Which pressure brings the density of GaHgCl4 (P-1) to 4.543 g/cm³, within 0.050 g/cm³, was established by successive HSE06+D3 calculations with VASP 6.6.1. Only the settings 0, 1, 2 and 4 GPa can be examined, as the runs are restricted to these values.

The first calculation, at 0 GPa, gives 3.880 g/cm³. Because pressure raises the density, a result that is too low points to the side of the range where 1 GPa lies, and the run at that setting gave 4.280 g/cm³. A linear estimate based on the two most recent runs places the target near 1.7 GPa, so the next calculation is made at 2 GPa, the closest available setting. It yields 4.531 g/cm³. This lies within the tolerance, and the search ended there.